Which of 8 crystals of space group P4_1 has a formation energy of -0.28 eV/atom, to within 0.01 eV/atom? Calculations with PBE in VASP 6.6.1, one candidate at a time, answer this. The following table lists the candidates together with their mean atomic mass, known beforehand.

| candidate | mean atomic mass (u) |
|---|---|
| LaMnC2 | 54 |
| LaFeB2 | 54 |
| NdFeC2 | 56 |
| LaCrBC | 53 |
| SmNiB2 | 58 |
| ErMnBC | 61 |
| LaNiBC | 55 |
| PrCrC2 | 54 |

For crystals of space group P4_1, previous results suggest that the formation energy is usually lower when the mean atomic mass is higher. This steers the search. Starting with LaMnC2, the result is -0.17 eV/atom. The result is too high. Choosing a higher mean atomic mass, we take SmNiB2, whose mean atomic mass is 58 u, and get -0.32 eV/atom. The linear estimate from the last two results is a mean atomic mass of about 57 u. The closest remaining candidate is NdFeC2, at 56 u, which gives -0.19 eV/atom. Across three runs, nothing turned up. The results and the search rule together point to a mean atomic mass somewhere between 56 u and 58 u, and no remaining candidate has a value there. Of those calculated, SmNiB2 came closest, with -0.32 eV/atom.